We search 12 crystals that contain lanthanum for one with an effective electron mass of 0.927 mₑ, give or take 0.040 mₑ, running LDA in VASP for one candidate at a time.

The minimum direct gaps of the candidates come from earlier calculations and are listed below.

| candidate | structure | minimum direct gap (eV) |
|---|---|---|
| LaYSc2O6 | P-3m1 | 3.189 |
| LaAlO3 | R-3c | 3.915 |
| LaScO3 | P3m1 | 3.812 |
| LaLuScAlO6 | R3 | 4.577 |
| KLaSn2O6 | P4/mmm | 2.324 |
| Ba2LiLaTi4O12 | I4/mmm | 1.865 |
| KLaZr2O6 | P4/mmm | 3.141 |
| LaYTa2O8 | P2 | 4.081 |
| La2Hf3Ag2O10 | I4/mmm | 1.792 |
| LaYMgO4 | I4mm | 2.741 |
| LaScAl2O6 | P4/mmm | 2.493 |
| La2GaInO6 | R-3 | 3.656 |

Earlier results for crystals that contain lanthanum show that those with a larger minimum direct gap mostly have a larger effective electron mass. This guides the choice of candidates. The calculation for LaLuScAlO6, our first pick, gives 2.834 mₑ. Too high. We pick KLaSn2O6 with a smaller minimum direct gap of 2.324 eV and obtain 0.230 mₑ. From the last two results, a straight line places the target at a minimum direct gap of about 2.927 eV. LaYMgO4, with 2.741 eV, lies closest and yields 0.522 mₑ. Linear estimate: a minimum direct gap of about 3.319 eV. Nearest remaining candidate: LaYSc2O6 (3.189 eV). Result: 0.917 mₑ. This crystal fits 0.927 mₑ, so the search closes after four runs.